**Finding the uniaxial strain along x that gives Lu (hcp) a set shortest interatomic distance**

PBE calculations in the unnamed code are used to find the uniaxial strain along x at which Lu (hcp) has a shortest interatomic distance of 3.394 Å, to within 0.001 Å. Runs are limited to -3, -2, -1.5, -1, -0.5, 0, +0.5, +1, +1.5, +2.5 and +3 %.

Run 1 at +0.5 % yields 3.410 Å. The value so far is too high. Since stretching a crystal usually moves its atoms apart, the next setting is -1 %, which gives 3.401 Å. On a straight line through the last two runs, the target falls at about -2.17 %. The run at -2 %, closest to that, gives 3.395 Å. This is within the tolerance, so the search ends.

The full set of runs follows, in order of execution.

```
strain (%)  shortest distance (Å)
0.5                         3.410
-1                          3.401
-2                          3.395
```